Exercise: at which share of S replaced by Se does the extinction coefficient at 193 nm of CuInS2 (P-4m2) reach 1.94, within 0.02? We answer this with calculations using r2SCAN in VASP. Calculations are available only at 0, 12.5, 62.5, 87.5 and 100 %.

The first setting is 0 %. The value there is 2.04. Since the first run sits at the end of the range and gives a value that is too high, only one direction is open. We try 62.5 %. This gives 1.71. Draw a straight line through the last two results. It meets the target near 19 %. We run at 12.5 %, the closest setting. The result is 1.95. The result lies within the tolerance. We are done after three runs.